We search 8 crystals that contain hafnium for one with a minimum direct gap of 0.398 eV within 0.070 eV, calculating the minimum direct gap with r2SCAN in GPAW for one candidate at a time. Before these calculations, the crystal structures are relaxed with r2SCAN+D3(BJ). We list the known mean atomic mass of all candidates below.

| candidate | mean atomic mass (u) |
|---|---|
| HfSe2 (CdI2 type) | 112.1 |
| HfPtSe2S2 (Pm) | 99.3 |
| HfS2 (CdI2 type) | 80.9 |
| Hf2TeSeS2 (Pm) | 104.6 |
| HfSnS4 (P3m1) | 70.9 |
| MgHfO3 (P4mm) | 50.2 |
| ZrHfS4 (C2/m) | 66.3 |
| HfSn3Se8 (P-3m1) | 97.2 |

For crystals that contain hafnium, earlier results link a higher mean atomic mass to a smaller minimum direct gap in most cases, which directs the search.

The first candidate, HfSn3Se8, gives 0.574 eV. Since the result is too high, the next candidate has a higher mean atomic mass. For Hf2TeSeS2 (104.6 u), we obtain 0.403 eV. With this result, the search finds the crystal that matches the target of 0.398 eV.